NbSi2BiO8 (I-4m2): setting the band gap by strain along [001] under uniaxial stress

The question is which strain along [001] under uniaxial stress brings the band gap of NbSi2BiO8 (I-4m2) to 1.925 eV, within 0.009 eV. Calculations with HSE06 in VASP 6.6.1 answer it. Before these calculations, each structure was relaxed with PBE. The available settings are 0, +0.75, +1.5 and +2.25 %. No others can be run.

The search starts at 0 %. The result is 2.112 eV. The first setting lay at the edge of the range. The resulting value was too high. The search could only continue in one direction. It continued with +0.75 %. The value there is 2.052 eV. A straight line through the last two results points to roughly +2.34 %. The next run uses +2.25 %, the nearest setting. It yields 1.929 eV. This is within the tolerance. The search ends.